This section shows how the pressure needed for a lattice parameter a of 5.4037 Å in TaMo7 (C2/m) can be found by calculation. We accept a deviation of 0.0050 Å and use r2SCAN in GPAW. It should be kept in mind that runs are possible at 0, 4, 8 and 16 GPa and at no other settings.

We begin at 0 GPa and obtain 5.5015 Å. The value so far is too high. We know that pressure usually shortens the lattice parameters, so the next setting to try is 8 GPa. It gives 5.4486 Å.

A straight line through the last two results reaches the target at about 14.8 GPa. The nearest available setting is 16 GPa, which gives 5.4012 Å. Since this value is close enough to the target of 5.4037 Å, the search is complete. It took three runs.